Finding the share of Zn replaced by Mg that gives ZnSe (wurtzite) a wanted entropy at 298 K

The task: find the share of Zn replaced by Mg at which ZnSe (wurtzite) has an entropy at 298 K of 34.4 J/(K·mol of atoms), to within 0.2 J/(K·mol of atoms). Each run is a PBEsol calculation in VASP. Keep in mind that runs can be done at 0, 25, 50, 75 and 100 % and nowhere in between.

A first run at 0 % gives 36.5 J/(K·mol of atoms).

The first result, taken at an end of the range, was too high. That leaves settings on one side only, so we go on with 25 %, which yields 36.0 J/(K·mol of atoms).

The result moved toward the target but did not reach it. Going further, to 50 %, gives 35.3 J/(K·mol of atoms).

From the last two runs, a linear estimate puts the target at about 82 %. At 75 %, the nearest available setting, the result is 34.5 J/(K·mol of atoms).

That is close enough to the target of 34.4 J/(K·mol of atoms), and we are done after four runs.